# Determination of the biaxial strain in the (10-10) plane at which Ag5Sn (R32) attains a target volume per atom

The question addressed was at which biaxial strain in the (10-10) plane the volume per atom of Ag5Sn (R32) attains 18.179 Å³, within 0.030 Å³. It was answered by r2SCAN+D3(BJ)-ATM calculations performed with the unnamed code. For this search, computations are limited to the settings 0, +1.2, +2.4 and +3.6 %.

At 0 %, a value of 17.965 Å³ was obtained in the first run.

So far the result is too low. It is known that stretching a crystal usually gives it more volume. Accordingly, +2.4 % is chosen as the next setting, and 18.391 Å³ is obtained.

Drawing a straight line through the last two points yields about +1.2 % for the target. The next run was therefore performed at +1.2 %, giving 18.162 Å³.

The target of 18.179 Å³ is thus met within the tolerance, and the search is ended after three runs.